We want the share of Ga replaced by Al at which the density of GaN (wurtzite) comes to 4.400 g/cm³, give or take 0.100 g/cm³, and we are finding it with PET-MAD-S 1.6+D3(BJ) in UPET. We can carry out the calculations at 0, 12.5, 62.5, 75 and 100 %, and at no other settings.

The first run, at 100 %, gives 3.304 g/cm³. A value that is too low from the very end of the range narrows things down to one side. Our next run therefore used 62.5 %, and it returned 4.433 g/cm³. This is close enough to the target of 4.400 g/cm³, and we stop after two runs. If we interpolate between the runs, a value of exactly 4.400 g/cm³ corresponds to about 63.6 %.